This section records a search among 12 crystals of space group Pm for one with a mean nearest-neighbour distance of 2.4398 Å, within 0.0050 Å. Each candidate was calculated in turn with Stillinger-Weber in LAMMPS. I already had the mean atomic mass for each candidate, as given below.

| candidate | mean atomic mass (u) |
|---|---|
| ZnCd3TeSeS2 | 84 |
| Cd3HgSe4 | 107 |
| Zn2CdHgSe3S | 89 |
| Hg6TeSe3S2 | 136 |
| Zn2Cd2TeSe3 | 90 |
| ZnCd2HgSe3S | 95 |
| Zn7HgSe7S | 78 |
| Zn4Te3Se | 90 |
| ZnCdTeSe | 96 |
| ZnCd3Se4 | 90 |
| Zn4Te2SeS | 78 |
| ZnHg3SeS3 | 105 |

I relied on a trend seen in earlier results for crystals of space group Pm: where the mean atomic mass is higher, the mean nearest-neighbour distance is mostly larger as well. The first candidate is ZnCd2HgSe3S, and its mean nearest-neighbour distance comes out as 2.4980 Å. The result lies above the target, so the next candidate was Zn7HgSe7S, with a lower mean atomic mass of 78 u. Its result is 2.4370 Å. I therefore take this crystal as the answer to the search, after two runs in total.